To determine at which share of Se replaced by S the lattice parameter a of Sn3PbSe4 (Pm-3m) comes to 5.9413 Å (within 0.0100 Å), we performed a series of r2SCAN+SOC calculations with VASP. Runs can be carried out only at 0, 25, 50, 75 and 100 %, with no intermediate settings.

Starting at 25 %, we obtain 5.9932 Å. With the value above the target and only one point available, we added a run at 75 %, which yields 5.8929 Å. A straight line through the last two runs reaches the target at about 51 %. The nearest available setting is 50 %, which gives 5.9461 Å. With this result inside the tolerance, the search stops, having taken three runs in total.